Calculations with PW91 in Elk were used to find which of 11 crystals of three elements has an effective hole mass of 0.77 mₑ, within 0.05 mₑ. We calculated one candidate at a time. The geometries come from an earlier relaxation with PBEsol. Previous calculations give the band gap of all candidates. They are summarised in the table that follows.

```json
[
  {"candidate": "TiNiGe", "structure": "half-Heusler", "band gap (eV)": 0.7},
  {"candidate": "CsRb3H4", "structure": "Pm-3m", "band gap (eV)": 2.5},
  {"candidate": "Cs3RbH4", "structure": "Pm-3m", "band gap (eV)": 1.8},
  {"candidate": "Al2SbAs", "structure": "P3m1", "band gap (eV)": 0.3},
  {"candidate": "GaAlP2", "structure": "P3m1", "band gap (eV)": 1.5},
  {"candidate": "PbTiO3", "structure": "P4mm", "band gap (eV)": 1.7},
  {"candidate": "LaScO3", "structure": "P3m1", "band gap (eV)": 3.6},
  {"candidate": "TiNiSi", "structure": "half-Heusler", "band gap (eV)": 0.8},
  {"candidate": "SiSn3C4", "structure": "P-43m", "band gap (eV)": 1.7},
  {"candidate": "BaClF", "structure": "P4/nmm", "band gap (eV)": 5.4},
  {"candidate": "Al3As2P", "structure": "P3m1", "band gap (eV)": 1.4}
]
```

The search is guided by a trend seen in earlier results for crystals of three elements. In these, a larger band gap is mostly accompanied by a larger effective hole mass.

1. We started with PbTiO3, which gave 0.48 mₑ.
2. Since the value was below the target, we chose a crystal with a larger band gap. The choice was CsRb3H4, at 2.5 eV, which gave 0.78 mₑ.

It is therefore the crystal that was looked for. The search required two runs.